Exercise: adjusting the biaxial strain in the (100) plane to set the band gap of MnSO4 (Cmcm)

The task is to find the biaxial strain in the (100) plane at which MnSO4 (Cmcm) has a band gap of 1.51 eV, within 0.01 eV. The calculations are carried out with LDA in CP2K 2026.2. Structural relaxation was done beforehand, with PBE. The set of available settings is limited to -0.75, 0, +0.75 and +1.5 %.

At -0.75 %, the first calculation gives 1.49 eV. At the extreme setting the value is too low. With no setting further out to try, the search has to continue on the opposite side, and +0.75 % is the next candidate. Its result is 1.58 eV. The results at -0.75 % and +0.75 % bracket the target. A run at 0 %, in between, gives 1.54 eV. Neither -0.75 % nor 0 % gives a result within the tolerance, even though the target of 1.51 eV lies between them and they are adjacent settings. The closest result is that of -0.75 %, namely 1.49 eV, and a linear estimate places the target at about -0.45 %.